**Selecting one of the crystals that contain oxygen by its band gap**

The aim is to find, among 9 crystals that contain oxygen, a crystal whose band gap is 1.9 eV within 0.2 eV. Each candidate is calculated in turn with r2SCAN+rVV10 in the unnamed code. We list the mean nearest-neighbour distance of the candidates in the table below. The values are taken from earlier calculations.

\begin{tabular}{lrr}
\hline
candidate & structure & mean nearest-neighbour distance (Å) \\
\hline
H5C4SNO4 & P-1 & 1.2064 \\
CO2 & R-3c & 1.1601 \\
KNbO3 & P4mm & 2.0939 \\
BaTi2PbO6 & Pmm2 & 2.0295 \\
ZnCd2O3 & Cmc2\_1 & 2.0311 \\
Zn3Sn5O8 & P4mm & 2.0603 \\
La2ScAlO6 & C2/m & 2.0203 \\
CdSn3O4 & Amm2 & 2.1632 \\
Mg3Sn5O8 & P4mm & 2.0539 \\
\hline
\end{tabular}

The choice of candidates is guided by earlier results for crystals that contain oxygen. In these, the band gap is mostly smaller when the mean nearest-neighbour distance is larger. The first calculation, for La2ScAlO6, gives 4.4 eV. The result is above the target. A larger mean nearest-neighbour distance is chosen next: CdSn3O4, with 2.1632 Å, which gives 0.0 eV. A straight line through the last two results puts the target at a mean nearest-neighbour distance of about 2.1015 Å. Of the remaining candidates, KNbO3 comes nearest, with 2.0939 Å. It gives 2.0 eV. This crystal meets the target within the tolerance. The search is complete.